This section describes a search for the biaxial strain in the (100) plane at which the calculated density of Hf2TiNbN4 (Pmmm) equals 10.160 g/cm³ within 0.020 g/cm³. All runs used PET-OMat-S as implemented in UPET. Runs are available at -2, -1, 0, +1 and +2 % and at no other settings.

Starting at -2 %, we obtain 10.657 g/cm³. The current value is too high. As stretching a crystal usually lowers its density, the appropriate next setting is 0 %, and this yields 10.419 g/cm³. A linear estimate based on the last two points places the target near +2.2 %. We therefore ran at +2 %, the closest setting available, and obtained 10.171 g/cm³. With the target of 10.160 g/cm³ now matched within the tolerance, the search ends after three runs.